Which biaxial strain in the (001) plane gives Al4AsP3 (Amm2) the wanted maximum zone-centre phonon frequency without LO shift

This search looks for the biaxial strain in the (001) plane at which the maximum zone-centre phonon frequency without LO shift of Al4AsP3 (Amm2) comes to 457 cm⁻¹, within 1 cm⁻¹, using LDA in GPAW 26.7.0. For this question, the workflow performs runs at -3.6, -2.4, -1.2 and 0 % and at no intermediate setting.

At 0 %, the first calculation yields 433 cm⁻¹. The opening run at the extreme setting falls short of the target. This leaves settings on one side only, and −1.2 % comes next, with a result of 439 cm⁻¹. Continuing in the same direction, we run at −2.4 %, which returns 448 cm⁻¹. From a linear estimate on the last two points, the target lies at about −3.6 %. The run at the nearest setting, −3.6 %, gives 457 cm⁻¹. That is within the tolerance, which ends the search after four runs.